For InCuGeS4 (I-4), the task is to find the biaxial strain in the (001) plane at which the strain normal to the plane comes to 1.52 %, give or take 0.30 %. The runs were done with PBE in GPAW. One thing to be aware of is that the setting cannot be varied freely. Runs are possible at -2.4, -1.2, +1.2 and +2.4 % and at no other values.

Starting at -2.4 %, the value is 2.70 %. The current result is too high, and a crystal that is stretched in a plane usually gets thinner across it. Putting those two together, the next setting to try was +1.2 %. It gave -1.37 %. The last two points, joined by a straight line, hit the target at about -1.4 %. The nearest setting to that is -1.2 %, which comes out at 1.36 %. This is close enough to the target of 1.52 %, and the search ends after three runs.

Here are the same runs again as a table, in the order they were done.

| strain (%) | normal strain (%) |
|---|---|
| -2.4 | 2.70 |
| 1.2 | -1.37 |
| -1.2 | 1.36 |